## Tuning the band gap of MoN2 (P6_3/mmc) through the strain along [1-100] under uniaxial stress

Calculations with HLE17 in VASP are used to find the strain along [1-100] under uniaxial stress at which MoN2 (P6_3/mmc) has a band gap of 1.01 eV, to within 0.01 eV. The crystal structures had been relaxed with r2SCAN before these calculations. The choice is limited to 0, +0.8, +1.6 and +2.4 %, because runs were possible only at these settings.

Starting at +0.8 % gives a value of 1.04 eV. The value is too high. Since a single run does not show the direction, a second run follows at +2.4 %, giving 0.98 eV.

A linear estimate from the last two runs puts the target at about +1.60 %, so the next run is at +1.6 %, the nearest setting available. It gives 1.01 eV. This meets the target within the tolerance, which ended the search.